For LiZnPTe4 (I-4), we seek the share of Te replaced by Se at which the mean nearest-neighbour distance equals 2.36 Å within 0.01 Å, using rev-vdW-DF2 calculations in CP2K 2026.2. For reference, the available settings are 0, 25, 50, 75 and 100 %, and no others.

The first run, at 50 %, gives 2.41 Å. Since the result is too high and the direction is not yet known, the next run is at 75 %. It yields 2.37 Å. That is close enough to the target of 2.36 Å, and the search stops here.